At which thickness of a film with (100) faces would the electron affinity of Al2B3As5 (C2) come to 4.264 eV, within 0.030 eV? We answered this with PBE runs in GPAW 26.7.0. The available runs covered 4.1, 8.2, 12.4 and 16.5 Å and no other settings.

The search began at 8.2 Å, with a result of 3.850 eV. As the value was too low and the direction unclear, we made a second run at 16.5 Å. The result was 3.681 eV. Reversing direction, we ran at 4.1 Å, with a result of 4.279 eV. This was within the tolerance, and the search ended after three runs.